This search asks which biaxial strain in the (010) plane gives Ag5SbS4 (Cmc2_1) a strain normal to the plane of -1.459 %, within 0.300 %. The calculations are done with PET-OMAD-S in UPET. Runs can be done at -2, -1, +1 and +2 %, but not at any setting in between or beyond.

Our starting point is -2 %, which gives 2.504 %. The value we have is too high, and we know that a crystal that is stretched in a plane usually gets thinner across it. That points us to +1 %. This run gives -1.506 %. This lies within the tolerance, and we stop here after two runs. Between the runs, an interpolated estimate for exactly -1.459 % is about +0.96 %.